We want to find the shear strain between [001] and [010] that brings the mean nearest-neighbour distance of TaNbP2 (Pmm2) to 2.501 Å, with a tolerance of 0.003 Å, using PBEsol calculations in VASP 6.6.1. We are restricted to the settings 0, +1.8, +3.6 and +5.4 %, and no other runs can be performed.

At +5.4 %, the starting point, the result is 2.458 Å.

The value from the first run, made at an extreme setting, is too low. Because no setting lies further out on that side, the search must turn toward the others, and the next run, with +1.8 %, gives 2.499 Å.

The result is within the tolerance of the target, so we stop here, having made two runs.